Adjusting shear strain between [001] and [100] to reach a specified minimum optical phonon frequency in TiTaC2 (Pmmn)

Target: a minimum optical phonon frequency of 122.1 cm⁻¹ (tolerance 0.5 cm⁻¹) for TiTaC2 (Pmmn), to be reached by adjusting the shear strain between [001] and [100]. Method PBEsol, code unnamed. The available settings are 0, +1.5, +3 and +4.5 %, and runs at any other setting are not possible.

A first calculation at +3 % yields 127.1 cm⁻¹. Since one run cannot show the direction, and the value is above the target, the next run is at +4.5 %. It yields 122.0 cm⁻¹. This is within the tolerance, and the search ends after two runs.